Search over the pressure for a target density in TiAl2CoNi2 (Amm2)

Calculations with r2SCAN (VASP) are used to find the pressure that brings the density of TiAl2CoNi2 (Amm2) to 6.644 g/cm³, within 0.020 g/cm³. Calculations are available only at the following settings: 0, 4, 8 and 12 GPa.

The first run, at 0 GPa, gives 6.242 g/cm³. The result so far is too low. Given that pressure raises the density, 4 GPa is chosen next and yields 6.384 g/cm³. Taking the last two results as linear gives about 11.3 GPa for the target. The nearest available setting is 12 GPa, with 6.639 g/cm³. With this result inside the tolerance, the search concludes after three runs.